### Finding the biaxial strain in the (001) plane that gives CaZnO2 (P-4m2) the wanted band gap

This memo records a search for the biaxial strain in the (001) plane at which CaZnO2 (P-4m2) reaches a band gap of 3.24 eV, give or take 0.05 eV. All runs use GLLB-SC in GPAW. Structural relaxation was done separately, with PBEsol, before the calculations reported here. Runs are available only at -1.5, -0.75, 0, +0.75 and +1.5 %.

A first calculation at +1.5 % yields 2.51 eV. I began at one end of the available settings. The value was too low, so the only settings left to try were on one side, and I continued with +0.75 %. It gave 2.76 eV. A linear estimate from the last two points puts the target near −0.69 %. I ran the closest setting, −0.75 %, and got 3.25 eV. That is close enough. The answer is −0.75 %, with 3.25 eV, found in three runs.

All runs from the steps above appear below in chronological order.

```
strain (%)  band gap (eV)
1.5                  2.51
0.75                 2.76
−0.75                3.25
```